We seek a crystal with a band gap of 1.16 eV, within 0.08 eV, among 13 crystals of space group R3m that contain arsenic. Each candidate is calculated in turn with HSEsol, using the unnamed plane-wave code. The atomic positions and cell shapes had been optimised with PBE in advance. For each candidate the mean atomic mass is known in advance, as listed below.

```json
[
  {"candidate": "Al2B2Sb3As", "mean atomic mass (u)": 64},
  {"candidate": "Ga4In3Sb4As3", "mean atomic mass (u)": 95},
  {"candidate": "V2MnCoAs2", "mean atomic mass (u)": 61},
  {"candidate": "Al2In2Sb3As", "mean atomic mass (u)": 90},
  {"candidate": "Al2AsP", "mean atomic mass (u)": 40},
  {"candidate": "GaIn3As4", "mean atomic mass (u)": 89},
  {"candidate": "Al4GaAs4P", "mean atomic mass (u)": 51},
  {"candidate": "AlIn4Sb3As2", "mean atomic mass (u)": 100},
  {"candidate": "GaSb3As4", "mean atomic mass (u)": 92},
  {"candidate": "In4CdAs4O", "mean atomic mass (u)": 89},
  {"candidate": "AlGa2In2As5", "mean atomic mass (u)": 77},
  {"candidate": "In5As2P3", "mean atomic mass (u)": 82},
  {"candidate": "Al3GaInAs5", "mean atomic mass (u)": 64}
]
```

Among crystals of space group R3m that contain arsenic, a higher mean atomic mass mostly goes with a smaller value of the band gap, according to earlier results. The search uses this relation. The first candidate is Al2In2Sb3As. Its band gap comes out as 0.20 eV. Since the result is too low, a candidate with a lower mean atomic mass is chosen. Al2B2Sb3As has a mean atomic mass of 64 u and gives 0.00 eV. The result for Al2B2Sb3As moved away from the target, against the rule of thumb. The mean atomic mass is therefore not all that counts. The search goes on. Since the result is too low, a candidate with a lower mean atomic mass is chosen. Al2AsP has a mean atomic mass of 40 u and gives 2.01 eV. The last two results define a straight line that meets the target at a mean atomic mass near 50 u. The candidate Al4GaAs4P, with 51 u, comes closest. The calculation gives 1.88 eV. The result is above the target. Moving to a higher mean atomic mass leads to V2MnCoAs2, whose mean atomic mass is 61 u. The calculation gives 1.12 eV. With this result the sought crystal is found. The search is complete.